The aim is to find, among 9 crystals that contain nickel, one with a maximum zone-centre phonon frequency without LO shift of 285.5 cm⁻¹ to within 7.0 cm⁻¹. Candidates are calculated one after another using PET-OMat-S in UPET 0.3.1.

Each candidate's mean atomic mass, known beforehand, is given in the following table.

```
candidate      structure  mean atomic mass (u)
Zn2NiPt             Pmmm                 96.13
Ni3Pd             I4/mmm                 70.62
Ni3Pd2              C2/m                 77.78
ZrCoNiSi2          I-4m2                 53.00
MnNi2Hg          Heusler                 93.23
MnFe2Ni5Pd4         Pmm2                 73.81
Co2NiSi6          I4/mmm                 38.34
Mn4Co3Ni          P4/mmm                 56.91
LuNi2        cubic Laves                 97.45
```

For crystals that contain nickel, earlier results indicate that the maximum zone-centre phonon frequency without LO shift is mostly lower where the mean atomic mass is higher. This trend guides the choice.

For the first candidate, MnFe2Ni5Pd4, the maximum zone-centre phonon frequency without LO shift comes out as 251.7 cm⁻¹.

Because the last result is too low, Ni3Pd is chosen next for its lower mean atomic mass, 70.62 u. It yields 264.1 cm⁻¹.

This is too low, so a crystal with a lower mean atomic mass comes next: Mn4Co3Ni, whose mean atomic mass is 56.91 u. It gives 291.1 cm⁻¹.

Since its value falls within the tolerance, this crystal is the one sought.